## The share of Ir replaced by Ag required for a target density of states near the Fermi level in Mn3IrN (Pm-3m)

The aim was to find the share of Ir replaced by Ag for which the density of states near the Fermi level of Mn3IrN (Pm-3m) equals 1.5 states/eV per atom within 0.1 states/eV per atom. All runs used LDA in SIESTA 5.4.2. Prior to these calculations, the geometries were relaxed with PBE. Calculations are available only at the following settings: 0, 33.3, 66.7 and 100 %.

The first setting, 33.3 %, gives a value of 1.2 states/eV per atom.

As the result lies below the target and a single run does not indicate which way to proceed, we tried 0 %, which gives 1.5 states/eV per atom.

This lies within the tolerance of the target value, and the search therefore stops here.